Screening crystals of three elements by Debye temperature

In this exercise, the Debye temperature of 12 crystals of three elements is calculated one candidate at a time, using PBEsol in the unnamed code, until one comes within 10.00 K of 577.76 K.

The following table gives the volume per atom for each candidate, as found in earlier calculations.

```json
[
  {"candidate": "Ti3C2N", "structure": "I4/mmm", "volume per atom (Å³)": 9.68},
  {"candidate": "ScIn5N6", "structure": "P3m1", "volume per atom (Å³)": 15.23},
  {"candidate": "LiNbO3", "structure": "R3c", "volume per atom (Å³)": 10.52},
  {"candidate": "Zr3AlN", "structure": "Cmcm", "volume per atom (Å³)": 17.07},
  {"candidate": "B3Sb2As", "structure": "P3m1", "volume per atom (Å³)": 16.36},
  {"candidate": "Ti3Ru2W", "structure": "P4/mmm", "volume per atom (Å³)": 14.60},
  {"candidate": "TaWGe4", "structure": "P4/mmm", "volume per atom (Å³)": 15.36},
  {"candidate": "TiTaW2", "structure": "Cmm2", "volume per atom (Å³)": 16.21},
  {"candidate": "HfNbGe2", "structure": "P4/mmm", "volume per atom (Å³)": 18.41},
  {"candidate": "Ta2NbN3", "structure": "P-6", "volume per atom (Å³)": 11.24},
  {"candidate": "Sn2CO6", "structure": "C2", "volume per atom (Å³)": 11.94},
  {"candidate": "Cd3PbTe4", "structure": "Pm-3m", "volume per atom (Å³)": 28.54}
]
```

Among crystals of three elements, a larger volume per atom has mostly gone with a lower Debye temperature in earlier results. This helps us decide which candidate to try.

Our first candidate, TaWGe4, gives 453.86 K. The value lies below the target, and the next choice is therefore Sn2CO6, with a smaller volume per atom of 11.94 Å³. Its result is 240.72 K. The result for Sn2CO6 moved away from the target, against the rule of thumb, so the volume per atom is not all that matters. The search continues. Since the value is too low, we try Ti3C2N, whose volume per atom is smaller at 9.68 Å³. The result is 975.55 K. The last two results, joined by a straight line, point to a volume per atom near 10.90 Å³. We therefore try Ta2NbN3 (11.24 Å³), the nearest remaining candidate, and obtain 580.02 K. As this falls within the tolerance, the search ends with this crystal, after four runs in total.